We sought the thickness of a film with (001) faces at which BeAu (P2_13) had a density of states near the Fermi level of 0.22 states/eV per atom, within 0.01 states/eV per atom, and answered the question with PBEsol in the unnamed plane-wave code. Calculations could be performed at 4.7, 7, 9.3 and 11.6 Å, and at these settings alone.

Starting at 7 Å, the calculation gave 0.31 states/eV per atom. The value was too high. Since one run alone did not indicate the direction, a second one followed at 9.3 Å, giving 0.26 states/eV per atom.

Since the last step had moved toward the target without reaching it, the search went on to 11.6 Å. This gave 0.21 states/eV per atom. Since the value was within the tolerance, the search concluded, having required three runs in all.